So we have 11 crystals of two elements to pick from. Target band gap: 2.115 eV, tolerance 0.090 eV. Calculations are LDA in Elk 10.4.9, one crystal at a time. Before these runs, the structures had already been relaxed, using PBEsol. We don't have to calculate the mean atomic mass. It's already known for every candidate:

| candidate | structure | mean atomic mass (u) |
|---|---|---|
| TlBr | rock salt | 142.14 |
| TiCu | P4/nmm | 55.71 |
| GeS | R3m | 52.34 |
| BeO | P4_2/mnm | 12.51 |
| Cr3W | Fm-3m | 84.96 |
| HfSn | CsCl type | 148.60 |
| NaPb | P4/mmm | 115.09 |
| HfC | rock salt | 95.25 |
| Si5Ge3 | P-4m2 | 44.79 |
| SnC | wurtzite | 65.36 |
| SiC | wurtzite | 20.05 |

Here is a useful trend. Among crystals of two elements, when the mean atomic mass is higher, the band gap is mostly smaller. Earlier results show this. We follow it.

First candidate: SnC. Result: 1.026 eV. The value is too low, so we move to a lower mean atomic mass. We take GeS (52.34 u) and get 0.231 eV. The result for GeS moved away from the target. That goes against the rule of thumb. So the mean atomic mass isn't all that counts. We keep going. Since the result is too low, we move to BeO, whose mean atomic mass of 12.51 u is lower. Its result is 7.116 eV. A linear estimate from the last two results says: mean atomic mass near 41.44 u. The nearest candidate left is Si5Ge3, with 44.79 u. Result: 0.385 eV. Too low. So next we want a lower mean atomic mass. That's SiC, at 20.05 u. It gives 2.170 eV. So this is the crystal we were looking for.